Search among sheets that contain selenium for a target electron affinity

The aim is to find, among 11 sheets that contain selenium, one with an electron affinity of 4.23 eV, within 0.05 eV. Candidates are calculated one after the other with PBE+D3(BJ) in GPAW 26.7.0.

Earlier calculations give the band gap of each candidate:

```
candidate                            form  band gap (eV)
Sb2Se3                           4 layers            0.8
Ga4TeSe2S                        2 layers            1.4
Pt3SnSe6S2                       2 layers            0.6
Bi5SbTe8Se                   single layer            0.8
AlAuSe2                          4 layers            0.4
ZrHfSnSe6                    single layer            0.4
ZrHf3Se7S                    single layer            0.5
WMo2Se2S4                    single layer            1.7
WMo2Se6                      single layer            1.5
Sc2CdSe4    parallel, Se over a deeper Se            1.3
Sb4Se5S                          2 layers            0.9
```

The choice of the next candidate follows a trend from earlier results for sheets that contain selenium: where the band gap is larger, the electron affinity is mostly smaller.

1. For Sc2CdSe4, the first candidate, the electron affinity is 4.14 eV.
2. Below target, so the next candidate is Sb4Se5S, with a smaller band gap of 0.9 eV. It gives 4.24 eV.

This matches 4.23 eV within the tolerance. The search ends here.